The biaxial strain in the (001) plane is sought at which BaGa4Cu3 (P4/mmm) has a density of 6.42 g/cm³, with a tolerance of 0.01 g/cm³. Calculations with PET-OMat-S in UPET decide the question. The set of permitted settings is restricted to 0, +0.5, +1 and +1.5 %.

A first calculation at 0 % returns 6.51 g/cm³. Present result: too high. Relevant relation: stretching a crystal usually lowers its density. Next setting: +0.5 %. Result at +0.5 %: 6.49 g/cm³. The last step moved in the right direction but not far enough, so the next run is at +1 %, further on. It gives 6.46 g/cm³. A straight line through the last two runs reaches the target at about +1.67 %. The nearest available setting is +1.5 %, which gives 6.42 g/cm³. The tolerance is met, and no further runs are needed. The search took four runs.